Searching over pressure for a target volume per atom in ZrAl3 (I4/mmm)

Using r2SCAN in GPAW 26.7.0, I searched for the pressure that brings the volume per atom of ZrAl3 (I4/mmm) to 16.137 Å³, within 0.050 Å³. The settings are limited to 0, 2, 4, 6 and 8 GPa, so any run has to use one of them.

The search began at 0 GPa, with a result of 17.222 Å³. The current value is too high. Pressure lowers the volume per atom, so I chose 2 GPa as the next setting. It gave 16.924 Å³. A straight line through the last two runs reaches the target at about 7.3 GPa. The nearest setting available is 8 GPa, and it gave 16.160 Å³. Since this lies within the tolerance, no further runs were needed. The search took three runs in total.